Which of 14 crystals that contain tin reaches a formation energy of −2.362 eV/atom, within 0.100 eV/atom? Candidates are calculated one after another with SevenNet-0 in SevenNet 0.13.0. Earlier calculations provide the following mean nearest-neighbour distances for the candidates.

| candidate | structure | mean nearest-neighbour distance (Å) |
|---|---|---|
| SnPbSeO2 | I4mm | 2.418 |
| Ca2SiGeSn2O10 | C2 | 1.853 |
| Mn5CoSn6 | Immm | 2.683 |
| Ba2NbSnO6 | Fm-3m | 2.255 |
| Si5Sn3 | R3m | 2.449 |
| Mg2SiSnP4 | I-4 | 2.380 |
| KLaSn2O6 | I-42m | 2.193 |
| Sn6Te5Se | C2/m | 3.113 |
| Si3Ge4Sn | P3m1 | 2.455 |
| Si3GeSn6 | Cm | 2.588 |
| MgZn2SnO4 | P-42m | 2.062 |
| HfCd2SnO6 | I4/m | 2.132 |
| Gd3SnC | Pm-3m | 2.681 |
| SnAs | rock salt | 2.914 |

The choice is guided by earlier results for crystals that contain tin: where the mean nearest-neighbour distance is larger, the formation energy is mostly higher as well.

SnPbSeO2 is calculated first and gives −0.915 eV/atom.

MgZn2SnO4 follows, chosen for its smaller mean nearest-neighbour distance of 2.062 Å. Result: −1.554 eV/atom.

The result is above target. Next is Ca2SiGeSn2O10, with a smaller mean nearest-neighbour distance of 1.853 Å, giving −2.333 eV/atom.

This is close enough to −2.362 eV/atom. The crystal sought has been found after three runs.